At which strain along [0001] under uniaxial stress does the volume per atom of Cd3TeSe2 (P3m1) reach 31.01 Å³, within 0.01 Å³? I answer this with PET-MAD-S 1.6 calculations in UPET. I can give results for 0, +0.75, +1.5 and +2.25 % only, since these are the settings at which runs are possible.

The first run, at 0 %, gives 30.92 Å³.

The last result was too low. Since stretching a crystal usually gives it more volume, the target lies toward +0.75 %, and that run gave 31.01 Å³. That is close enough to the target of 31.01 Å³, and the search ends here.